A crystal with a minimum direct gap of 0.84 eV, within 0.07 eV, was searched for among 15 crystals of space group I-4m2. To this end, the minimum direct gap was computed with CP2K, using PBE, for one candidate at a time. The table below summarizes the mean atomic mass of the candidates, which was known prior to the search.

| candidate | mean atomic mass (u) |
|---|---|
| Si6PbC7 | 32.8 |
| AlIn2P3 | 58.3 |
| Ti3NiPt2Ge3 | 90.0 |
| LaLuV2O8 | 45.3 |
| Si4PbC5 | 38.0 |
| Cd3Se2S | 87.9 |
| LaNbSi2O8 | 34.7 |
| AlGa2In2N5 | 46.6 |
| Al3SbAs2 | 58.8 |
| ZrHfS4 | 66.3 |
| Si4SnC5 | 29.1 |
| AlIn2As2P | 72.9 |
| ScGeSbS4 | 52.5 |
| AlGa2AsP2 | 50.5 |
| AlGa4P5 | 46.1 |

The choice of the next candidate was based on earlier results for crystals of space group I-4m2, according to which a higher mean atomic mass is mostly accompanied by a smaller minimum direct gap.

A value of 1.65 eV was obtained for the first candidate, AlGa4P5. A crystal with a higher mean atomic mass was required, since the result was too high. For ZrHfS4, with 66.3 u, the calculation yielded 0.87 eV. After two runs, ZrHfS4 was identified as meeting the target of 0.84 eV, with 0.87 eV.